Search for Li2O (antifluorite): at what thickness of a film with (311) faces is the mean nearest-neighbour distance equal to 1.77 Å, within 0.01 Å? Each run is an r2SCAN calculation in the unnamed code. Runs are available only at 5.5, 9.7, 13.8 and 18 Å.

Run 1 at 18 Å gives 1.91 Å. Since the first value was too high and came from an end setting, the search can only move one way. It moves to 9.7 Å, which gives 1.85 Å. The last step went the right way, but not far enough. The next run is at 5.5 Å, further on. It gives 1.77 Å. That is close enough to 1.77 Å. Search done after three runs.